## Volume per atom across crystals that contain gallium and the search for a target value

We want to find, among 12 crystals that contain gallium, one with a volume per atom of 24.2 Å³, give or take 0.7 Å³. I calculate the volume per atom with PET-OMat-S in UPET 0.3.1 for one candidate after the other.

For every candidate the mean atomic mass is already available, as shown in the following table.

<table>
<tr><th>candidate</th><th>mean atomic mass (u)</th></tr>
<tr><td>MnGaPtOs (F-43m)</td><td>127.49</td></tr>
<tr><td>Ga5InP6 (P3m1)</td><td>54.11</td></tr>
<tr><td>Ga2SbAs (P3m1)</td><td>84.03</td></tr>
<tr><td>Ga2InSb2As (Imm2)</td><td>95.45</td></tr>
<tr><td>GaAgTeSe (P4mm)</td><td>96.04</td></tr>
<tr><td>ScGaBN3 (P3m1)</td><td>27.92</td></tr>
<tr><td>YScGa2N4 (P2/m)</td><td>41.17</td></tr>
<tr><td>Ga2B2SbP3 (Fmm2)</td><td>46.97</td></tr>
<tr><td>GaIn5N6 (P-4m2)</td><td>60.66</td></tr>
<tr><td>AlGa4Sb3P2 (R3m)</td><td>73.31</td></tr>
<tr><td>Al2GaSb3 (P-3m1)</td><td>81.49</td></tr>
<tr><td>AlGaIn3Sb5 (Cm)</td><td>105.00</td></tr>
</table>

Earlier results for crystals that contain gallium show that those with a higher mean atomic mass mostly have a larger volume per atom, so I used that to guide the choice.

Starting with Ga5InP6, the result was 21.8 Å³. That is too low, so the next candidate has a higher mean atomic mass: GaIn5N6, with 60.66 u. It gave 15.3 Å³. With GaIn5N6, the result went the wrong way, which shows that the mean atomic mass doesn't decide everything. I continued the search. Since the result is below the target, I moved to a higher mean atomic mass and took GaAgTeSe (96.04 u), which gave 23.5 Å³. That matches the target of 24.2 Å³ within the tolerance, so this is the crystal I was looking for. It took three runs to find it.